The search covered 9 films that contain arsenic, and the aim was an ionisation energy of 4.95 eV, within 0.02 eV. The ionisation energy was obtained for each candidate in turn with optB88-vdW in CP2K. Relaxation of the crystal structures had been carried out earlier, with PBEsol.

For each candidate, the band gap was available from previous calculations, as the table shows.

| candidate | crystal structure | film | band gap (eV) |
|---|---|---|---|
| Ga5As4P(11-20) | R3m | 4.0 Å | 1.574 |
| GaAs(10-10) | wurtzite | 13.8 Å | 0.720 |
| Sr2ZnAsP(100) | Cmc2_1 | 8.4 Å | 0.507 |
| AlGa4As3P2(11-20) | R3m | 3.9 Å | 1.718 |
| Ga3In2As5(11-20) | R3m | 8.3 Å | 1.030 |
| Al2SbAs(11-20) | R3m | 10.5 Å | 0.608 |
| Ga3SbAs2(11-20) | P3m1 | 4.1 Å | 1.242 |
| AlTlAsP(11-20) | P3m1 | 6.2 Å | 0.818 |
| AlInSbAs(11-20) | R3m | 4.3 Å | 1.567 |

For films that contain arsenic, earlier work had found that the ionisation energy tended to be higher when the band gap was larger. This served as a guide in choosing candidates.

The search began with Sr2ZnAsP(100), which gave 3.37 eV. Too low a value led to Ga5As4P(11-20), whose band gap of 1.574 eV was larger. The calculation gave 5.40 eV. By a linear estimate through the last two results, the target lay at a band gap of about 1.337 eV. Of those not yet calculated, Ga3SbAs2(11-20), at 1.242 eV, came closest. It gave 5.15 eV. A linear estimate from the last two results placed the target near a band gap of 0.976 eV. The closest remaining candidate was Ga3In2As5(11-20), with 1.030 eV, which gave 4.96 eV. The calculation for Ga3In2As5(11-20) gave 4.96 eV, which met the target. In all, four runs had been made.